Using UPET 0.3.1 with PET-OMat-S, we search for the strain along [0001] under uniaxial stress that gives FeNi5 (P-3m1) a uniaxial stress of 3.30 GPa, accepting any result within 0.80 GPa of this value. Runs are available at -2.4, -1.2, +1.2 and +2.4 % and at no other setting.

Starting at -2.4 %, we obtain -8.14 GPa.
As the current result is too low and more stretching needs more tensile stress, the search continues on the side this indicates, with +1.2 %. That run gives 3.73 GPa.
With 3.73 GPa at +1.2 %, the target of 3.30 GPa is met, and the search ends after two runs.
Interpolation between the results places the exact value of 3.30 GPa at about +1.07 %.